# Strain along [110] under uniaxial stress and the uniaxial stress of BaLi2Ta2O7 (I4/mmm)

We look for the strain along [110] under uniaxial stress that brings the uniaxial stress of BaLi2Ta2O7 (I4/mmm) to 3.527 GPa (tolerance 0.400 GPa), calculating with PBEsol in VASP 6.6.1. Runs are only possible at the settings -1.5, -0.75, +0.75 and +1.5 %.

Starting at -1.5 %, the result is -3.764 GPa. The value so far is too low. Since more stretching needs more tensile stress, the next setting is -0.75 %, which gives -1.870 GPa. The last two runs, joined by a straight line, point to about +1.39 %. The closest setting we can use is +1.5 %, giving 3.675 GPa. This matches the target of 3.527 GPa within tolerance. The search stops after three runs.